The question for MnCo (CsCl type) is at which biaxial strain in the (111) plane its in-plane stress reaches -7.95 GPa, within 1.00 GPa. We are answering it with PBEsol calculations in GPAW. Runs are only possible at -3, -1.5, +1.5 and +3 %.

The first run, at +1.5 %, gives 6.66 GPa.
Our current value is too high, and more stretching needs more tensile stress. That tells us which side to search, so the next setting was -3 %, giving -15.49 GPa.
A linear estimate from the last two runs points to about -1.5 %. The nearest available setting is -1.5 %, and it gives -7.41 GPa.
With -7.41 GPa at -1.5 %, the target of -7.95 GPa is met, and we stop there after three runs.